Which of 10 crystals with the Heusler structure that contain silicon has a formation energy of -0.47 eV/atom, within 0.02 eV/atom? We calculate the formation energy for one candidate at a time, with PBEsol in GPAW.

Below is the volume per atom of each candidate, as found in earlier calculations.

| candidate | volume per atom (Å³) |
|---|---|
| MnGa2Si | 15.416 |
| MnW2Si | 13.647 |
| Co2ReSi | 11.756 |
| Ni2ReSi | 11.827 |
| Co2WSi | 11.866 |
| MgCo2Si | 11.261 |
| VCo2Si | 11.081 |
| MnCo2Si | 10.839 |
| Li2CdSi | 15.427 |
| TiNbSi2 | 14.974 |

The volume per atom helps us here. In earlier results for crystals with the Heusler structure that contain silicon, crystals with a larger volume per atom mostly also had a higher formation energy. The search begins with MnW2Si, which gives 0.06 eV/atom. This is too high. So we pick a crystal with a smaller volume per atom: MnCo2Si, with 10.839 Å³. It gives -0.46 eV/atom. So this is the crystal we were looking for.